# Matching a target formation energy within crystals of space group P4mm

The task is to find, among 14 crystals of space group P4mm, one with a formation energy of -1.4636 eV/atom ± 0.0500 eV/atom. The candidates are calculated one after another with rev-vdW-DF2 in VASP 6.6.1. The mean atomic mass of each candidate is known beforehand. The values are:

```
candidate   mean atomic mass (u)
CaZnSn2S4                     59
GeSnCl2O2                     49
Mg2CdGeO4                     37
MgTiSe3                       62
TaCuRhRu                     112
CoIrBi2O6                     77
LiAsO2                        28
GeSnBr2O2                     64
GeSn3O4                       62
SnPbBr2O2                     86
Ni4Te3Se                      87
ZnCu3S4                       48
CuAgSn2                      102
Cd2CuSn3O6                    62
```

The choice is guided by a trend seen in earlier results for crystals of space group P4mm: where the mean atomic mass is higher, the formation energy is mostly higher.

First, CaZnSn2S4 is calculated, with a formation energy of -0.8400 eV/atom. The value is too high. Moving to a lower mean atomic mass, we calculate LiAsO2, whose mean atomic mass is 28 u, and obtain -1.4502 eV/atom. This crystal is the one sought, and the search ends.